We want the biaxial strain in its plane that brings the band gap of GaInSeS (single layer) to 2.17 eV, with a tolerance of 0.01 eV. To find it, we run calculations with r2SCAN in GPAW at several settings. For this exercise, a calculation can be done at -0.75, 0, +0.75 and +1.5 %, but not in between or beyond these values.

Our first try is at +1.5 %, and it comes out at 2.10 eV.

We began at one end of the range and got a value below the target. The search can only continue in one direction now. Trying 0 % gives 2.17 eV.

This meets the target of 2.17 eV within the tolerance, which took two runs in all.